**The shear strain between [110] and [001] at which ZnS (zinc blende) reaches a target mean nearest-neighbour distance**

Runs with LDA in CP2K are used to find the shear strain between [110] and [001] at which ZnS (zinc blende) has a mean nearest-neighbour distance of 2.2931 Å, to within 0.0008 Å. Calculations are available only at the following settings: 0, +2.25, +4.5 and +6.75 %.

A first calculation at 0 % gives 2.2989 Å. The first run was made at a setting at one end of the range, and its value was too high, so only settings on one side remain. The next run therefore uses +4.5 %, which gives 2.2880 Å. The last two runs, joined by a straight line, point to about +2.4 %. The nearest setting that can be used is +2.25 %, giving 2.2932 Å. This value is acceptable, being within the tolerance, and the search concludes with three runs in all.

All of the runs mentioned so far are collected below, in the sequence in which they were made.

```
strain (%)  mean nearest-neighbour distance (Å)
0                                        2.2989
4.5                                      2.2880
2.25                                     2.2932
```